Using SevenNet-0+D3(BJ) in SevenNet, we calculate the formation energy of 10 crystals of two elements one by one until we find a value within 0.10 eV/atom of -0.54 eV/atom. The table below lists the mean nearest-neighbour distance of each candidate, taken from earlier calculations.

| candidate | mean nearest-neighbour distance (Å) |
|---|---|
| Sb2Te3 (Pnma) | 2.94 |
| Sb2Se3 (Pnnm) | 2.71 |
| Bi2O3 (Pccn) | 2.15 |
| ZrO2 (fluorite) | 2.22 |
| BeO (P4_2/mnm) | 1.62 |
| GaSe (P-6m2) | 2.46 |
| ZnO (wurtzite) | 1.99 |
| BiF3 (Fm-3m) | 2.47 |
| AlN (wurtzite) | 1.89 |
| SiO2 (P3_121) | 1.62 |

Earlier results for crystals of two elements show that those with a larger mean nearest-neighbour distance mostly have a higher formation energy. We use this to guide the choice of the next candidate.

1. The first candidate is ZrO2, and its formation energy comes out at -3.39 eV/atom.
2. That is below the target, so the next candidate should have a larger mean nearest-neighbour distance: Sb2Te3, whose mean nearest-neighbour distance is 2.94 Å. It gives -0.10 eV/atom.
3. According to a straight line through the two most recent results, the target corresponds to a mean nearest-neighbour distance of about 2.84 Å. The candidate closest to this value is Sb2Se3, with 2.71 Å, and it produces -0.29 eV/atom.
4. A straight line through the last two results suggests a mean nearest-neighbour distance near 2.41 Å. GaSe, at 2.46 Å, is the nearest remaining candidate and yields -0.58 eV/atom.

This crystal meets the target of -0.54 eV/atom within the tolerance, so it is the one we were looking for, found after four runs.